### Films with (110) faces: looking for a suitable electron affinity

The question was which of 13 films with (110) faces has an electron affinity of 1.73 eV, to within 0.10 eV. I calculated the electron affinity for one candidate at a time with rSCAN in VASP. I should mention that the crystal structures were relaxed beforehand with PBE, not with the method used here. Earlier calculations already give us the band gap for every candidate, listed here:

| candidate | crystal structure | film | band gap (eV) |
|---|---|---|---|
| C(110) | diamond | 16.4 Å, H-capped | 2.373 |
| SiGe(110) | zinc blende | 21.8 Å, H-capped | 1.008 |
| InN(110) | zinc blende | 14.3 Å | 0.415 |
| In2Si2O7(110) | C2/m | 15.7 Å | 2.735 |
| AgGaS2(110) | I-42d | 4.1 Å | 2.759 |
| Ba2Te3(110) | I4_1md | 7.0 Å | 0.912 |
| Na2BrF(110) | P4/mmm | 14.0 Å | 5.122 |
| RbNaHI(110) | P4mm | 12.3 Å | 3.541 |
| AlAs(110) | – | 10 Å, As at the surface | 1.109 |
| CsI(110) | CsCl type | 16.5 Å | 3.944 |
| Na2Se(110) | antifluorite | 19.4 Å | 2.363 |
| BeSiN2(110) | I-42d | 8.6 Å | 3.149 |
| Al3PN2(110) | Cmc2_1 | 15.1 Å | 2.820 |

For films with (110) faces, previous results suggest that where the band gap is larger, the electron affinity is mostly smaller. I let that guide the search.

The search began with In2Si2O7(110), giving 4.92 eV. With the result too high, I turned to Na2BrF(110), which has a larger band gap (5.122 eV), and obtained 1.75 eV. So this is the crystal in question, and the search ended after two runs.